Question: at what pressure is the minimum direct gap of SiO2 (rutile) equal to 5.677 eV, within 0.020 eV? Method: PBE calculations with CP2K 2026.2. Before these calculations, the structures had been relaxed with a different method, PBEsol. Keep in mind that runs can be done at 0, 2, 4 and 8 GPa and nowhere in between.

We start at 0 GPa and get 5.267 eV. The first result, taken at an end of the range, was too low. That leaves settings on one side only, so we go on with 4 GPa, which yields 5.474 eV. From the last two runs, a linear estimate puts the target at about 7.9 GPa. At 8 GPa, the nearest available setting, the result is 5.674 eV. That is close enough to the target of 5.677 eV, and we are done after three runs.